At what pressure does the mean nearest-neighbour distance of Al4Sb3As (Cmmm) reach 2.89 Å, to within 0.01 Å? We answer this with calculations using PET-OMat-S in UPET 0.3.1. We can carry out runs at 0, 2, 4 and 6 GPa and at no other settings.

At 0 GPa, the starting point, the result is 2.92 Å. So far the value is too high. Physics gives a clear hint here: pressure usually brings the atoms closer together. Following that hint, we move to 2 GPa and obtain 2.89 Å. That is close enough to the target of 2.89 Å, so we stop.